This entry follows a search through 10 crystals that contain manganese for a maximum atomic spin moment of 3.317 μB, within 0.090 μB. Each candidate is calculated in turn with PBE, using CP2K. The structures used here come from an earlier relaxation with PBEsol. From earlier calculations, the candidates have the following values of density of states near the Fermi level:

```
candidate   structure  DOS within 0.2 eV of the Fermi level (states/eV per atom)
Mn2Sn        P6_3/mmc                                                        0.5
Sc2MnSO3        P-6m2                                                        0.2
MnFeSb2O6          R3                                                        0.3
MnFe3B2          Fmm2                                                        0.7
MnFeCo2Ni4      P-4m2                                                        0.9
MnSe        NiAs type                                                        0.6
Mn2ZnAl        P4/mmm                                                        0.7
Mn3MoGe4           R3                                                        0.5
VMnCS            P3m1                                                        0.6
Mn3Fe5          Im-3m                                                        1.1
```

For crystals that contain manganese, earlier results point to a rule: a higher density of states near the Fermi level usually means a smaller maximum atomic spin moment. That guides the choice of candidates.

The search begins with MnFeSb2O6, at 3.855 μB. Since that is too high, we pick Mn2Sn, whose density of states near the Fermi level is higher at 0.5 states/eV per atom. Its result is 3.366 μB. That fits, so the search stops with this crystal.